**Finding the biaxial strain in the (001) plane that gives Rb2S (antifluorite) a target band gap**

The goal is the biaxial strain in the (001) plane that brings the band gap of Rb2S (antifluorite) to 2.00 eV, within 0.01 eV. We calculate with PBE+D3(BJ) in VASP 6.6.1. The data set contains runs at -1.6, -0.8, 0, +0.8 and +1.6 % only.

The first run, at 0 %, gives 2.06 eV. Since the value is too high and one run gives no direction, the next run goes to -1.6 %. It returns 2.09 eV. That step points the wrong way, so we try +1.6 %, on the other side, and obtain 2.00 eV. The result is close enough to the target, and no further run is needed.